**Search among crystals with the cubic perovskite structure for a target band gap**

This page records a search among 11 crystals with the cubic perovskite structure for a band gap of 1.7 eV, within 0.3 eV. Each candidate is calculated in turn with PBE0 in the unnamed code. The candidates are listed with their known mean atomic mass.

```
candidate  mean atomic mass (u)
KMgF3                      24.1
BaSnO3                     60.8
KCdF3                      41.7
CsPbBr3                   116.0
CsSnI3                    126.5
CsPbCl3                    89.3
CsPbF3                     79.4
RbZnF3                     41.6
BaLiF3                     40.3
CsHgBr3                   114.6
BaZrO3                     55.3
```

Earlier results for crystals with the cubic perovskite structure show that those with a higher mean atomic mass mostly have a smaller band gap. This was used to guide the choice of candidates.

First, BaLiF3 is tried, giving 9.5 eV. The result is above the target. CsSnI3, whose mean atomic mass is higher (126.5 u), is calculated next, and 1.2 eV is obtained. Fitting a straight line to the last two results gives a mean atomic mass of about 121.3 u. So CsPbBr3 is next, at 116.0 u. Its result is 2.9 eV. Search outcome: no match. According to the guiding rule and the values computed so far, the wanted crystal should have a mean atomic mass in the range 116.0 u to 126.5 u. No candidate left untested falls within this range. The closest value, 1.2 eV, was given by CsSnI3.